Looking for the pressure that gives LaB6 (Pm-3m) a maximum zone-centre phonon frequency without LO shift of 1259 cm⁻¹ (within 4 cm⁻¹). Using r2SCAN in GPAW. We can compute at 0, 2, 4, 6 and 8 GPa and at no other settings.

First run at 8 GPa: 1333 cm⁻¹. Too high at the first run, which sat at the edge of the settings. So we can only go one way. The next run uses 4 GPa. Result: 1297 cm⁻¹. By a straight line through the last two points, the target lies at about -0.2 GPa. The run at 0 GPa, the closest setting available, gives 1258 cm⁻¹. Close enough to 1259 cm⁻¹. Search done after three runs.